Looking for the right refractive index among crystals of four elements

Which of 10 crystals of four elements has a refractive index of 1.88, within 0.01? To find out, we calculate the refractive index with HLE16 in VASP, one candidate at a time. For the geometry, an earlier relaxation with r2SCAN was used.

The table below collects the band gap of each candidate, taken from earlier calculations.

```
candidate,band gap (eV)
Al2Ga3InN6 (P-4m2),2.21
Sc2GeSnO7 (Cm),4.24
YAl2Ga3N6 (P-4m2),2.54
Sc2SiSnO7 (Cm),4.44
LiGaSeS (I2_12_12_1),3.38
Sr2ZnWO6 (I4/m),3.16
Zn3CdSeS3 (P3m1),2.79
ScAl2Ga3N6 (P-4m2),3.11
Ba2ZnWO6 (Fm-3m),3.02
Mg2GaAuS4 (I-42m),2.65
```

Past results for crystals of four elements point the way, since a larger band gap in these crystals has mostly come with a lower refractive index. Our first calculation, for ScAl2Ga3N6, gives 2.23. The result is above the target, so we turn to a crystal with a larger band gap, namely Sc2SiSnO7 (4.44 eV), which gives 1.84. Drawing a straight line through the last two points suggests a band gap of roughly 4.30 eV. The nearest remaining candidate is Sc2GeSnO7 (4.24 eV), which gives 1.88. This is the crystal we were looking for.